To find the biaxial strain in the (0001) plane at which the volume per atom of CdS (wurtzite) comes to 25.806 Å³ (within 0.050 Å³), I ran PET-OMat-S calculations in UPET. Runs were only possible at -2.4, -1.6, -0.8 and 0 %, so the answer is limited to those points.

I began at 0 % and got 26.173 Å³. The value so far is too high. Since stretching a crystal usually gives it more volume, the next setting to try is -0.8 %, which gave 25.938 Å³. Linearly, the last two runs point to about -1.25 %. I used -1.6 %, the nearest setting, and got 25.703 Å³. The search ends without a match. Results for -1.6 % and -0.8 % bracket 25.806 Å³, yet both miss the tolerance. Of the two, -1.6 % is closer (25.703 Å³). A linear estimate puts the target at about -1.25 %.